# Setting biaxial strain in the (001) plane for a target mean nearest-neighbour distance in Cu2ZnSnSe4 (I-42m)

Which biaxial strain in the (001) plane gives Cu2ZnSnSe4 (I-42m) a mean nearest-neighbour distance of 2.390 Å? The tolerance is 0.001 Å. Runs with LDA in VASP settle this. Runs are available only at the following settings: -1.6, -0.8, 0, +0.8 and +1.6 %.

Run one is at -1.6 %. It gives 2.387 Å. The result up to now is too low. The relevant fact is that stretching a crystal usually moves its atoms apart. This points toward -0.8 %. At -0.8 % the value is 2.392 Å. The settings -1.6 % and -0.8 % are neighbours among those available. The target of 2.390 Å lies between their results. Neither result is within the tolerance. The closer of the two is -0.8 %, with 2.392 Å. A straight line between the two results reaches the target at about -1.12 %.